# Finding the strain along the line at right angles to a shortest lattice vector under uniaxial stress that gives Bi2I3Br3 (single layer) its target band gap

The question for Bi2I3Br3 (single layer) is at which strain along the line at right angles to a shortest lattice vector under uniaxial stress its band gap reaches 2.669 eV, within 0.004 eV. We answer it with PBE calculations in GPAW. The settings available for runs are 0, +1.2, +2.4 and +4.8 %, and only those.

Starting point: +4.8 %, which gives 2.593 eV. Run one was already at the end of the range, and the value was too low. That leaves one direction to go, so the next run used +2.4 %. Result: 2.649 eV. A linear estimate from the last two points puts the target near +1.5 %, so we run the closest setting, +1.2 %, and get 2.671 eV. That is inside the tolerance, so the search stops here after three runs.